For ScN (rock salt), the question was at which strain along [110] under uniaxial stress its volume per atom would equal 11.53 Å³, to within 0.01 Å³. Runs with RPBE in VASP were made to answer it. Only the settings -3.6, -2.4, -1.2 and 0 % were available for the runs.

At −1.2 %, the first run gave 11.70 Å³. Because stretching a crystal usually gives it more volume, and the value obtained so far was too high, the appropriate next setting was −2.4 %. It gave 11.61 Å³. A straight line through the last two runs reached the target at about −3.5 %. The nearest available setting was −3.6 %, which gave 11.52 Å³. This met the target: at −3.6 %, the result was 11.52 Å³.

Each run described above appears in the table below, ordered by when it was made.

| strain (%) | volume per atom (Å³) |
|---|---|
| −1.2 | 11.70 |
| −2.4 | 11.61 |
| −3.6 | 11.52 |